# Searching crystals of space group I-42m for a given band gap

A crystal is sought among 15 crystals of space group I-42m whose band gap lies within 0.10 eV of 1.45 eV. The candidates are calculated in turn with PBEsol, run in Quantum ESPRESSO 7.5. The search is guided by the mean atomic mass, which is known for all candidates:

<table>
<tr><th>candidate</th><th>mean atomic mass (u)</th></tr>
<tr><td>SrCaPb2Se6</td><td>101.6</td></tr>
<tr><td>Zn2GaAgS4</td><td>54.6</td></tr>
<tr><td>MgZn3Te4</td><td>91.4</td></tr>
<tr><td>Na2CdSnS4</td><td>50.7</td></tr>
<tr><td>HfCoCu2Se4</td><td>85.0</td></tr>
<tr><td>Al2GaInSb4</td><td>90.7</td></tr>
<tr><td>TiSn3O8</td><td>44.3</td></tr>
<tr><td>CoCu2SiS4</td><td>42.8</td></tr>
<tr><td>Hg4TeS3</td><td>128.3</td></tr>
<tr><td>ZrTi2PbO6</td><td>49.0</td></tr>
<tr><td>Li3NbO8</td><td>20.1</td></tr>
<tr><td>Na3NbO8</td><td>24.2</td></tr>
<tr><td>ZrNb3O8</td><td>41.5</td></tr>
<tr><td>Cu2ZnSnS4</td><td>54.9</td></tr>
<tr><td>K3NbO8</td><td>28.2</td></tr>
</table>

For crystals of space group I-42m, earlier results suggest that a higher mean atomic mass usually comes with a smaller band gap, so the choice follows that trend.

For Hg4TeS3, chosen first, the result is 0.00 eV.

Since the value falls short of the target, we turn to a crystal with a lower mean atomic mass, HfCoCu2Se4 (85.0 u). Its result is 0.00 eV.

The last value is too low. Choosing a lower mean atomic mass leads to TiSn3O8, with a mean atomic mass of 44.3 u, which gives 1.92 eV.

A linear estimate places the target near a mean atomic mass of 54.3 u. The next candidate is Zn2GaAgS4 (54.6 u), the closest of those remaining, with a result of 1.45 eV.

With a result this close to 1.45 eV, this crystal is the one looked for, and the search is complete.